### Which of the crystals that contain iron meets the longitudinal speed of sound target

Goal: find which of 10 crystals that contain iron has a longitudinal speed of sound of 5.81 km/s, within 0.10 km/s. The longitudinal speed of sound is calculated for one candidate at a time with r2SCAN in VASP.

The mean atomic mass is already known for every candidate and is listed below.

| candidate | mean atomic mass (u) |
|---|---|
| TiInFeCo (F-43m) | 69 |
| FeCo2Pb (Heusler) | 95 |
| FePd3 (Cu3Au type) | 94 |
| FeRu2Sn (Heusler) | 94 |
| FeNi (P4/mmm) | 57 |
| FeCo2Ge (Heusler) | 62 |
| NbFeP (half-Heusler) | 60 |
| FeRh (CsCl type) | 79 |
| Al3GaFe2 (C2) | 44 |
| Sc2FeGe2Sn4 (I4/mmm) | 85 |

Among crystals that contain iron, a higher mean atomic mass has mostly gone with a lower longitudinal speed of sound in earlier results, so that guides which candidate to try. The search begins with NbFeP, whose longitudinal speed of sound is 7.32 km/s. That is too high, so the next candidate should have a higher mean atomic mass: Sc2FeGe2Sn4, with 85 u, which gives 4.30 km/s. Following a straight line through the last two results, a mean atomic mass of about 72 u should fit. TiInFeCo, with 69 u, is the nearest remaining and gives 6.21 km/s. The value lies above the target. A higher mean atomic mass is called for, and FeRh, at 79 u, gives 5.78 km/s. The search ends here, with this crystal as the answer.